Which biaxial strain in the (001) plane gives MgZn4O5 (C2/m) a volume per atom of 9.54 Å³, to within 0.01 Å³? Calculations with PBEsol in the unnamed code are used to find out. Consider only -1.5, -1, -0.5 and 0 %, since runs at any other setting are not possible here.

A first calculation at 0 % gives 9.63 Å³.

With the value too high, the next setting is chosen on the side indicated by the fact that stretching a crystal usually gives it more volume. This is −1 %, and the result is 9.54 Å³.

This meets the target: at −1 % the value is 9.54 Å³. The search took two runs.